A target elastic constant C12 among crystals that contain indium

We have 13 crystals that contain indium and want one whose elastic constant C12 is 55.15 GPa, plus or minus 4.00 GPa. One candidate at a time, we calculate it with r2SCAN in VASP 6.6.1. From earlier calculations, we already know the volume per atom of each candidate:

```
candidate,volume per atom (Å³)
AlInO3 (cubic perovskite),9.9
InF3 (R-3c),14.6
Ca2InAgSe4 (I-42m),31.7
InAgO (P4/mmm),17.4
AlIn2As3 (P3m1),26.5
Sc3InB (Pm-3m),20.6
In2AgAsSe2 (I-4m2),28.2
AlIn2N3 (I-4m2),13.7
InI (CsCl type),37.5
GaIn5N6 (P31m),14.9
In2AsN (P-4m2),21.4
La3In (Cu3Au type),32.7
InAg (CsCl type),20.7
```

We can lean on what is known for crystals that contain indium. There, those with a larger volume per atom have mostly shown a lower elastic constant C12, and this guides the choice.

So we try AlIn2As3 first, and the elastic constant C12 is 40.59 GPa. Too low. We go to a smaller volume per atom and take In2AsN, whose volume per atom is 21.4 Å³. That gives 54.21 GPa. This result falls within the tolerance, which makes this crystal the one being looked for.